The aim was to find the biaxial strain in the (11-20) plane at which the in-plane stress of Zr5Al2C3 (R-3m) reached 2.70 GPa, within 0.50 GPa. This was determined by calculations with PBEsol in the unnamed plane-wave code. The runs were restricted to the following settings: -1.6, -0.8, +0.8 and +1.6 %.

At +1.6 %, the starting point, the result was 4.68 GPa.

The value so far was too high. Since more stretching needs more tensile stress, the next run used −0.8 %, which gave −2.54 GPa.

From the last two runs, a linear estimate placed the target at roughly +0.94 %. The nearest setting available was +0.8 %, which gave 2.40 GPa.

With this value inside the tolerance, the search was complete after three runs.